Picking out a crystal of wanted density of states near the Fermi level from films that contain scandium

Which of 9 films that contain scandium has a density of states near the Fermi level of 1.6 states/eV per atom, within 0.1 states/eV per atom? We calculate the density of states near the Fermi level one candidate at a time with PBEsol in GPAW.

Earlier calculations give the mean nearest-neighbour distance of each candidate, listed below.

```
candidate,crystal structure,film,mean nearest-neighbour distance (Å)
ScS(001),rock salt,7.7 Å,2.49
Sc2ZrN3(110),–,"10 Å, Zr at the surface",2.15
ScVSiGe(010),Pmc2_1,5.1 Å,2.46
Sc3Al(111),Cu3Au type,12.6 Å,3.03
ScTaGe4(110),F222,4.4 Å,2.67
Y5Sc2B14(11-20),–,"12 Å, Sc at the surface",2.05
La2Sc3S5(110),–,"9 Å, La at the surface",2.57
ScBC(11-20),–,"7 Å, Sc at the surface",1.89
ScGe(110),Cmcm,11.1 Å,2.65
```

Guiding the search is a trend seen earlier in films that contain scandium, whose members with a larger mean nearest-neighbour distance mostly show a higher density of states near the Fermi level.

Starting from ScVSiGe(010), the calculated density of states near the Fermi level is 1.2 states/eV per atom. The value lies below the target. Next is ScTaGe4(110), whose mean nearest-neighbour distance of 2.67 Å is larger, and it gives 0.6 states/eV per atom. The result of ScTaGe4(110) moved away from the target, against the rule of thumb, so mean nearest-neighbour distance is not all that counts. The search continues. Since the result falls short, the next pick has a larger mean nearest-neighbour distance: Sc3Al(111) at 3.03 Å, yielding 1.5 states/eV per atom. With this result, the crystal that was looked for is found after three runs.